# Screening films with (11-20) faces for a target ionisation energy

The task is to find, among 10 films with (11-20) faces, a crystal whose ionisation energy is 7.0 eV to within 0.1 eV. The ionisation energy is computed with r2SCAN in VASP, one crystal after another.

From earlier calculations we have the following values of band gap for the candidates.

| candidate | crystal structure | film | band gap (eV) |
|---|---|---|---|
| NaInSe2(11-20) | R-3m | 4.0 Å | 2.69 |
| Mg2Cd3Te5(11-20) | R3m | 4.6 Å | 2.74 |
| MgPbTeSe(11-20) | R3m | 6.4 Å | 1.00 |
| NaCoO2(11-20) | R-3m | 5.8 Å | 0.52 |
| Ga2InSbAs2(11-20) | P3m1 | 6.4 Å | 0.55 |
| InGaZnO4(11-20) | R3m | 8.3 Å | 1.85 |
| K4HgP2(11-20) | R-3m | 8.4 Å | 0.64 |
| Al2SbP(11-20) | R3m | 16.6 Å | 0.75 |
| GaInSb2(11-20) | R3m | 9.1 Å | 0.88 |
| Al2O3(11-20) | R3m | 9.1 Å | 4.10 |

Earlier results for films with (11-20) faces show that those with a larger band gap mostly have a higher ionisation energy. We use this to decide which candidate to try next.

Starting with Al2SbP(11-20), we find an ionisation energy of 5.0 eV. As the value falls short of the target, the next candidate is chosen with a larger band gap. This is Mg2Cd3Te5(11-20) (2.74 eV), which yields 5.9 eV. The result is below target, so Al2O3(11-20), with a larger band gap of 4.10 eV, is next. It gives 7.0 eV. The answer is Al2O3(11-20): its result, 7.0 eV, meets the target. In total, three runs were needed.